This study identifies, by calculation, the strain along [11-20] under uniaxial stress required for the minimum direct gap of AlN (wurtzite) to equal 5.41 eV within 0.01 eV. All runs use HSE06@PBE as implemented in GPAW 26.7.0. All structures had been optimised with PBEsol before the present calculations. The settings considered here are limited to -0.75, 0, +0.75 and +1.5 %.

At +0.75 %, the first run returns 5.47 eV. This exceeds the target, and a single run does not indicate the direction of change, so a second run is performed at +1.5 %, giving 5.41 eV. As this matches 5.41 eV within the tolerance, the procedure is complete after two runs.